Which of 11 crystals of space group C2/m has a volume per atom of 16.71 Å³, within 0.30 Å³? The volume per atom is calculated with SevenNet-l3i5 in SevenNet, one candidate at a time. Each candidate's mean atomic mass, known beforehand, is listed below.

```
candidate	mean atomic mass (u)
Al5GaN6	24.06
Co2Ru	72.98
NiCu5	62.74
Ni3Sn4	92.99
Co2NiSe4	70.35
ZrHfN2	74.43
Bi4AsBrO4	105.47
Ba2PbBiO6	78.68
Zn2CuSnO4	47.13
HfRuSn2O6	61.30
Cr2Al2C3	27.71
```

Past results for crystals of space group C2/m: where the mean atomic mass is higher, the volume per atom is mostly larger too. Choosing candidates on that basis.

For NiCu5, taken first, the calculated volume per atom is 11.61 Å³. Going to a higher mean atomic mass because the value is too low: Ni3Sn4, mean atomic mass 92.99 u, result 18.23 Å³. The last two results, joined by a straight line, meet the target at a mean atomic mass of about 86.04 u. Of the remaining crystals, Ba2PbBiO6 (78.68 u) is closest. It gives 16.87 Å³. This crystal meets the target of 16.71 Å³. Search ended after three runs.